Calculations with EAM, performed in LAMMPS 22 Jul 2025, are used to determine the biaxial strain in the (010) plane at which WMo (Cmmm) attains a density of 14.39 g/cm³, within 0.03 g/cm³. The admissible settings for a run are limited to -1.5, -0.75, 0, +0.75 and +1.5 %.

A first calculation at 0 % gives a value of 14.66 g/cm³. At this stage the result was too high. It is known that stretching a crystal usually lowers its density. Accordingly, the search moved to +1.5 %, where the calculated value was 14.41 g/cm³. This satisfies the tolerance. In total the search comprised two runs.